One candidate at a time, rVV10 calculations in VASP 6.6.1 give the minimum optical phonon frequency of 9 crystals of the CdI2 type until one reaches 137.45 cm⁻¹, within 5.00 cm⁻¹.

Below, the mean nearest-neighbour distance of each candidate, taken from earlier calculations.

```
candidate  mean nearest-neighbour distance (Å)
IrTe2                                     2.71
TiTe2                                     2.80
SiS2                                      2.34
ZrTe2                                     2.94
PtS2                                      2.43
HfTe2                                     2.92
HfSe2                                     2.71
HfS2                                      2.57
SnS2                                      2.62
```

Earlier results for crystals of the CdI2 type show that a larger mean nearest-neighbour distance mostly goes with a lower minimum optical phonon frequency. This guides the choice.

The first candidate is PtS2. Its minimum optical phonon frequency comes out as 273.14 cm⁻¹. The last result is above the target, so the search moves to a larger mean nearest-neighbour distance. TiTe2, with 2.80 Å, gives 94.24 cm⁻¹. The last result is below the target, so the search moves to a smaller mean nearest-neighbour distance. IrTe2, with 2.71 Å, gives 109.58 cm⁻¹. Joining the last two results by a straight line points to a mean nearest-neighbour distance of roughly 2.55 Å. HfS2 lies nearest with 2.57 Å and yields 137.37 cm⁻¹. This is the crystal that was looked for.